A search among crystals of space group R32 for a crystal with a given formation energy

Among 10 crystals of space group R32, we seek one whose formation energy equals −2.694 eV/atom within 0.090 eV/atom. The formation energy is computed with TPSS in VASP, for a single candidate per run.

The table below lists the mean nearest-neighbour distance of each candidate, known from earlier calculations.

| candidate | mean nearest-neighbour distance (Å) |
|---|---|
| Sc2ZrPbO6 | 2.0656 |
| ScInO3 | 2.1162 |
| ScGaO3 | 2.0088 |
| V3S2 | 2.2910 |
| ZrIn2PbO6 | 2.1009 |
| Mg6As2PBr3 | 2.6775 |
| ZrAl2PbO6 | 1.9760 |
| Sc5AlN6 | 2.0696 |
| Ni3S2 | 2.2487 |
| Mg6AsP2Br3 | 2.6610 |

Earlier results for crystals of space group R32 show that those with a larger mean nearest-neighbour distance mostly have a higher formation energy. This guides the choice of the next candidate.

1. The first calculation, for Ni3S2, gives −0.292 eV/atom.
2. The result is above the target. We therefore choose a candidate with a smaller mean nearest-neighbour distance, namely ZrAl2PbO6 (1.9760 Å), and obtain −2.677 eV/atom.

That meets the target of −2.694 eV/atom, so the search stops with this crystal.